Screening crystals of space group C2/c that contain oxygen by density

Among 8 crystals of space group C2/c that contain oxygen, we look for a density of 4.5 g/cm³ with a tolerance of 0.1 g/cm³. The density of each candidate is calculated with PET-OMAD-S+D3(BJ) in UPET 0.3.1, one at a time. We already know the mean atomic mass of each candidate. These values are listed here.

| candidate | mean atomic mass (u) |
|---|---|
| CaGa4O7 | 35.9 |
| FeC5O5 | 17.8 |
| FeO4 | 24.0 |
| CO2 | 14.7 |
| RuO4 | 33.0 |
| OsO4 | 50.8 |
| SbO2 | 51.3 |
| SiO2 | 20.0 |

Among crystals of space group C2/c that contain oxygen, a higher mean atomic mass mostly goes with a higher density, as earlier results show. We use this to choose among the candidates.

Starting with SiO2, we obtain 2.4 g/cm³.

The result is below the target. The next choice is a crystal with a higher mean atomic mass: CaGa4O7, at 35.9 u. It gives 4.5 g/cm³.

The value is within the tolerance. This crystal is therefore the one sought, and the search ends after two runs.